Searching crystals of two elements for a crystal with a chosen effective electron mass

Which of 11 crystals of two elements has an effective electron mass of 0.231 mₑ, within 0.020 mₑ? To find out, the effective electron mass is calculated with PBEsol in Quantum ESPRESSO 7.5, one candidate at a time. Previous calculations supply the starting point here, namely the band gap of each candidate:

```
candidate	structure	band gap (eV)
TiO2	P3_121	3.433
MgSe	rock salt	1.768
SiO2	Cmcm	5.579
SiO2	P6_322	5.532
GaP	zinc blende	1.453
B6O	R-3m	1.840
SiSn	zinc blende	0.476
Si2C3	I-4m2	1.004
ZnTe	P6_422	0.471
Si7Ge	R3m	0.428
CsH	rock salt	2.051
```

Earlier results for crystals of two elements offer a useful guide: among them, a larger band gap mostly goes with a larger effective electron mass. That pattern shapes the choice of which candidate to try.

For CsH, the first crystal tried, the result is 0.440 mₑ.

Being too high, the result points towards a smaller band gap, so SiSn is tried next. Its band gap is 0.476 eV, and it yields 0.130 mₑ.

Joining the last two results with a straight line points to a band gap of about 0.989 eV. Among those still untried, Si2C3 (1.004 eV) is nearest, and its result is 0.364 mₑ.

After three runs, the search ends without a match. Judging by the results gathered so far and the rule that steered the search, the crystal we are looking for should have its band gap somewhere between 0.476 eV and 1.004 eV, yet none of the candidates still untried falls in that window. The nearest result came from SiSn, at 0.130 mₑ.